**A crystal of specified band gap from crystals of space group Pm**

r2SCAN+D3(BJ) calculations in VASP 6.6.1, one candidate at a time, seek a band gap of 1.952 eV (within 0.100 eV) among 14 crystals of space group Pm. The crystal structures were relaxed beforehand with PBEsol. The table gives the mean atomic mass, already known, for every candidate.

| candidate | mean atomic mass (u) |
|---|---|
| Al5GaSb3As3 | 66.2 |
| AlGaIn2Sb4 | 101.7 |
| Al2GaInS6 | 43.1 |
| Al2GaInSe6 | 71.2 |
| Cd3HgSe4 | 106.7 |
| CuSiH2O4 | 19.7 |
| CdSiH2O4 | 25.8 |
| Li4Cd2SiGeO8 | 30.1 |
| Al4Ga3In3Sb10 | 94.0 |
| In4SbAs2P | 95.2 |
| Li4Mg2SiGeO8 | 19.1 |
| CsKAg4IBrCl4 | 79.3 |
| HgSiH2O4 | 36.8 |
| ZnSiH2O4 | 19.9 |

The choice is guided by earlier results for crystals of space group Pm: where the mean atomic mass is higher, the band gap is mostly smaller.

First candidate: Li4Mg2SiGeO8, giving 4.986 eV.

Since the value is too high, the search moves to a higher mean atomic mass: Al4Ga3In3Sb10 (94.0 u), giving 0.641 eV.

A straight line through the last two results puts the target at a mean atomic mass of about 71.4 u. Of those left, Al2GaInSe6 comes nearest (71.2 u) and gives 1.269 eV.

By a straight line through the last two results, the target lies at a mean atomic mass of about 46.4 u. Al2GaInS6 (43.1 u) is nearest and yields 1.913 eV.

The value falls inside the tolerance, so the search stops with this crystal.